Using MEAM in LAMMPS 22 Jul 2025, we look for the strain along [0001] under uniaxial stress at which NiCu (R-3m) reaches a density of 8.872 g/cm³, allowing 0.010 g/cm³ either way. The available settings are -1.5, 0, +1.5 and +3 %, and no others can be run.

Our first run is at 0 %, with a result of 8.946 g/cm³.

Given that stretching a crystal usually lowers its density, and with the last value too high, the search moves on to +1.5 %. That run gives 8.871 g/cm³.

With that, the result is inside the tolerance and no further runs are needed.

An interpolation between the runs puts exactly 8.872 g/cm³ at roughly +1.48 %.